The question is which of 10 crystals that contain germanium has a band gap of 1.411 eV, within 0.090 eV. The band gap is calculated with PBEsol in GPAW, one candidate at a time. The calculations used structures relaxed earlier with PBE.

The following table gives each candidate with its mean atomic mass, known beforehand.

\begin{tabular}{lrr}
\hline
candidate & structure & mean atomic mass (u) \\
\hline
ZrSi2GeO8 & P2/m & 29.0 \\
Zr2TiGeO8 & Pmmm & 35.9 \\
SrZnPdGe2 & I-4m2 & 80.9 \\
Si3Ge2SnN8 & Pm & 32.9 \\
GePb3C2 & I-4m2 & 119.7 \\
Ge2SnN4 & Pm & 45.7 \\
Co3PtSi3Ge & R3 & 66.1 \\
Au7SiGe & P3m1 & 164.4 \\
GeO2 & C2/c & 34.9 \\
ScAuGe & P4/nmm & 104.9 \\
\hline
\end{tabular}

The choice of candidates relies on earlier results for crystals that contain germanium. There, the band gap mostly falls as the mean atomic mass rises. Those with a higher mean atomic mass mostly have a smaller band gap. The first calculation is for Co3PtSi3Ge. The result is 0.000 eV. Too low. The next pick is ZrSi2GeO8, whose mean atomic mass is lower, at 29.0 u. It gives 1.374 eV. Its value meets the target of 1.411 eV within the tolerance. The search stops with this crystal.